For Si5Ge6Sn (C2), we seek the strain along [010] under uniaxial stress giving a minimum direct gap of 0.389 eV, with a tolerance of 0.007 eV, from AM05 calculations carried out in VASP. Calculations are available only at 0, +1, +2 and +3 %.

We begin at 0 %, which gives 0.532 eV. The first run sat at the edge of the available settings and exceeded the target. The search therefore moved inward to +1 %, where the result was 0.482 eV. From the last two runs, a linear estimate puts the target at about +2.9 %. The closest available setting is +3 %, which gives 0.387 eV. This result lies within the tolerance, which ends the search after three runs.

In order of execution, the runs are as follows.

| strain (%) | minimum direct gap (eV) |
|---|---|
| 0 | 0.532 |
| 1 | 0.482 |
| 3 | 0.387 |